Search over strain along [010] under uniaxial stress for a target minimum direct gap in Si2Ge3PbN8 (Pm)

For Si2Ge3PbN8 (Pm), the goal is a minimum direct gap of 3.04 eV within 0.01 eV, and the strain along [010] under uniaxial stress that gives it is sought through PBE0@PBE calculations in GPAW 26.7.0. The crystal structures had been relaxed with PBE before these calculations. The available settings were limited to -3.6, -2.4, -1.2 and 0 %.

At -3.6 %, the first run yields 2.97 eV. A value below the target came from the very first run, which used an extreme setting. Only the settings on the opposite side are left, and -1.2 % is tried next, giving 3.11 eV. From a linear estimate through the last two runs, the target lies near -2.4 %, so the next run is at -2.4 %, the closest setting available. It gives 3.04 eV. Here the target of 3.04 eV is met within the tolerance, after three runs in total.